## Search for a specified ionisation energy among films that contain aluminium

Which of 12 films that contain aluminium has an ionisation energy of 6.7 eV, to within 0.1 eV? To answer this, the ionisation energy is calculated for individual candidates in turn, using PBE in the unnamed plane-wave code. The following table summarises the band gap of the candidates, taken from earlier calculations.

| candidate | crystal structure | film | band gap (eV) |
|---|---|---|---|
| AlBAs2(11-20) | R3m | 16.7 Å | 0.3 |
| K2NaAlAs2(010) | Ibam | 7.6 Å | 0.6 |
| Al2Ga2AsN3(010) | Cm | 8.4 Å | 0.9 |
| Al2BN3(100) | Cmc2_1 | 13.4 Å | 2.9 |
| AlN(110) | zinc blende | 12.4 Å | 2.7 |
| AlIn2As2N(100) | Imm2 | 3.8 Å | 0.7 |
| Al2Ga2SbAs3(11-20) | R3m | 4.1 Å | 1.7 |
| AlGaInAs3(010) | Imm2 | 10.4 Å | 0.8 |
| Al5InN6(10-10) | P31m | 14.4 Å | 2.4 |
| Al2O3(11-20) | R-3c | 4.8 Å | 2.9 |
| ZnAlInO4(11-20) | R3m | 4.9 Å | 1.2 |
| Y2ScAlO6(11-20) | P-6m2 | 5.3 Å | 2.9 |

Earlier results for films that contain aluminium show that those with a larger band gap mostly have a higher ionisation energy. This guides the choice of the next candidate.

1. A first calculation, for AlN(110), gives 5.6 eV.
2. Since the result falls short of the target, the next candidate should have a larger band gap. This is Al2O3(11-20) (2.9 eV), which gives 6.7 eV.

This is the crystal that was sought, and the search ends.